The question for Zr3Al3C5 (P6_3/mmc) is which strain along [0001] under uniaxial stress puts its mean nearest-neighbour distance at 2.1450 Å, allowing 0.0002 Å either way. We find out with PBEsol calculations in the unnamed plane-wave code. The settings available for the runs were 0, +1, +2 and +3 %, and no others.

We start at 0 %, which gives 2.1366 Å. The value so far is too low. Since stretching a crystal usually moves its atoms apart, the next setting should lie on the side that corrects this, so we try +1 %, which gives 2.1414 Å. Going by a straight line through the last two runs, the target lies at about +1.8 %. So the next run is at +2 %, the nearest possible setting, which gives 2.1446 Å. We are closer, but not there yet, so we continue in the same direction to +3 %, which gives 2.1457 Å. Neither +2 % nor +3 % brings the result within the tolerance, although the target of 2.1450 Å lies between the two, and no setting sits between them. The best we can do is +2 %, which gives 2.1446 Å. Drawing a straight line between the two results, the target would be reached at about +2.4 %.

The runs discussed so far are summarised below in the order in which they were performed.

| strain (%) | mean nearest-neighbour distance (Å) |
|---|---|
| 0 | 2.1366 |
| 1 | 2.1414 |
| 2 | 2.1446 |
| 3 | 2.1457 |